Target: volume per atom of 25.163 Å³ for La3Ag4Sn4 (Immm), within 0.004 Å³. Setting to vary: share of Ag replaced by Au. Calculations with PET-MAD-S 1.6 in UPET. Settings are limited to 0, 25, 50, 75 and 100 %. Other values cannot be run.

First run at 25 %: 25.266 Å³. Too high. One run does not show which way to go. Second run at 75 %: 25.162 Å³. That is within the tolerance. We stop here. Interpolated: 25.163 Å³ exactly at about 74.5 %.